At what biaxial strain in the (010) plane does Hg6Si2O7 (C2/m) get a mean nearest-neighbour distance of 1.845 Å, within 0.002 Å? Calculations with PBEsol in VASP 6.6.1 answer that. As for the grid, it covers -2, -1, 0, +1 and +2 % and nothing in between, since no other settings could be run.

First try: +1 %, which gives 1.857 Å.

Given that stretching a crystal usually moves its atoms apart and that the result is too high, 0 % is next. That run returned 1.846 Å. Close enough: the result is within tolerance, and two runs were needed in total.